**Choice of thickness of a film with (11-20) faces for a target density of states near the Fermi level in ZrTiN2 (P-6m2)**

We look for the thickness of a film with (11-20) faces at which ZrTiN2 (P-6m2) has a density of states near the Fermi level of 0.670 states/eV per atom, within 0.008 states/eV per atom. The runs use PW91 in GPAW with local orbitals. Before these calculations, the structures were relaxed with PBEsol. Only the following settings are available for calculation: 4.6, 6.1, 7.6 and 9.1 Å.

At 9.1 Å, the first run yields 0.522 states/eV per atom. The first run used a setting at one end of the range, and its value was too low. Only settings on one side remain, so the next run uses 7.6 Å. It gives 0.537 states/eV per atom. The value moved toward the target but did not reach it. Going further, to 6.1 Å, gives 0.550 states/eV per atom. Not yet far enough. Continuing to 4.6 Å yields 0.673 states/eV per atom. The tolerance is met, so no further run is needed.